Task: among 12 films that contain cobalt, find one whose net spin moment per atom is 0.55 μB, within 0.05 μB. Candidates are computed one after another. We use PBEsol in VASP. From earlier calculations we have the following densities of states near the Fermi level.

| candidate | crystal structure | film | DOS within 0.2 eV of the Fermi level (states/eV per atom) |
|---|---|---|---|
| Co3Rh(311) | Cu3Au type | 6.5 Å | 1.30 |
| Ba2CoAg2Se2O2(100) | I4/mmm | 4.0 Å | 0.36 |
| CoNi2Cu2Ru(100) | – | 12 Å, Ru at the surface | 1.01 |
| CoNi2Pt3(110) | P4/mmm | 3.8 Å | 1.47 |
| MgCo2(10-10) | P6_3/mmc | 8.2 Å | 1.03 |
| AlCoNi(11-20) | P3m1 | 5.2 Å | 1.10 |
| MnCo3Ru2(001) | – | 12 Å, Mn at the surface | 1.41 |
| Ti2Al3Co3(11-20) | R3m | 5.5 Å | 0.98 |
| ZnCo2Sn(110) | P4/mmm | 8.6 Å | 0.88 |
| FeCo2(0001) | P-3m1 | 18.2 Å | 1.24 |
| CoNiRh2(001) | – | 8 Å, Ni at the surface | 1.52 |
| CoCu5Pt(010) | Cm | 5.2 Å | 0.68 |

We limit the rule to films that contain cobalt. For these, earlier results show that a higher density of states near the Fermi level mostly means a larger net spin moment per atom. The next candidate is chosen accordingly. The search begins with CoCu5Pt(010). It gives 0.26 μB. This is too low. So a crystal with a higher density of states near the Fermi level comes next. That is ZnCo2Sn(110), with a density of states near the Fermi level of 0.88 states/eV per atom. It gives 0.04 μB. The value for ZnCo2Sn(110) moved further from the target. The tendency with density of states near the Fermi level does not hold here. The search proceeds. Since the result is below target, FeCo2(0001) is chosen for its higher density of states near the Fermi level of 1.24 states/eV per atom. It gives 1.91 μB. The linear estimate from the last two results is a density of states near the Fermi level of about 0.98 states/eV per atom. The closest remaining candidate is Ti2Al3Co3(11-20), with 0.98 states/eV per atom. Its result is 0.56 μB. This crystal fits. The search is complete after four runs.